# Screening crystals that contain titanium for a target bulk modulus

To find which of 12 crystals that contain titanium has a bulk modulus of 208 GPa within 5 GPa, I calculated the bulk modulus for one candidate at a time with PBE in VASP. Previous calculations have already provided the volume per atom of all candidates, as shown here:

| candidate | structure | volume per atom (Å³) |
|---|---|---|
| HfTiGe2O6 | P4/mmm | 12.79 |
| TiNbMo2 | C2/m | 16.38 |
| TiNi | CsCl type | 13.65 |
| Ba2HfTiO6 | Fm-3m | 13.83 |
| TiTaSi2 | Cmmm | 15.35 |
| TiO2 | rutile | 10.68 |
| SrTi2PbO6 | Pmm2 | 13.85 |
| Ti3TaC4 | Pm-3m | 10.47 |
| TiGe2SnO6 | R3m | 13.36 |
| Ba2TiTaO6 | Fm-3m | 13.56 |
| CaTiTeO2 | P4/mmm | 18.32 |
| TiSnO3 | Imma | 12.27 |

Among crystals that contain titanium, a larger volume per atom has mostly gone together with a lower bulk modulus in earlier results, and we can use that to pick candidates. The first candidate is TiTaSi2, and its bulk modulus comes out at 153 GPa. The result is below the target, so I moved to a crystal with a smaller volume per atom, namely TiGe2SnO6 (13.36 Å³). That gives 111 GPa. Contrary to the rule of thumb, TiGe2SnO6 ends up further from the target, so other things besides the volume per atom matter. We are below the target, so I chose TiO2, which has a smaller volume per atom (10.68 Å³). The calculation gives 208 GPa. So this crystal is the one, found after three runs.